### Lattice parameter a of Ti3CrN4 (Pm-3m) as a function of share of N replaced by Cl: locating a target value

Using VASP with r2SCAN, a series of runs is made to locate the share of N replaced by Cl at which the lattice parameter a of Ti3CrN4 (Pm-3m) matches 4.336 Å to within 0.010 Å. It should be borne in mind that the workflow permits runs at 0, 6.25, 12.5 and 25 % alone.

The search begins at 25 %, where the value is 4.458 Å. The first run was made at one end of the range of settings, and its value came out too high. Only settings on one side of it therefore remain, so 12.5 % was run next, giving 4.342 Å. This is within tolerance of the target, so the search ends here.